We look for the pressure at which LiNbO3 (R-3) has a band gap of 4.31 eV, within 0.01 eV, using r2SCAN calculations in VASP. Before these calculations, the crystal structures had been relaxed with PBEsol. Calculations are available only at the following settings: 0, 4, 8 and 12 GPa.

The search begins at 0 GPa, with a result of 4.41 eV.

Starting at an extreme setting gave a value above the target. The remaining candidates therefore all lie on one side, and 8 GPa is tried next. The result is 4.35 eV.

From the last two runs, a linear estimate gives about 13.3 GPa. The closest available setting, 12 GPa, yields 4.31 eV.

The search is complete, since the result now meets the target of 4.31 eV within the tolerance. It used three runs.

All runs from this section are collected in the following table in the order they were carried out.

| pressure (GPa) | band gap (eV) |
|---|---|
| 0 | 4.41 |
| 8 | 4.35 |
| 12 | 4.31 |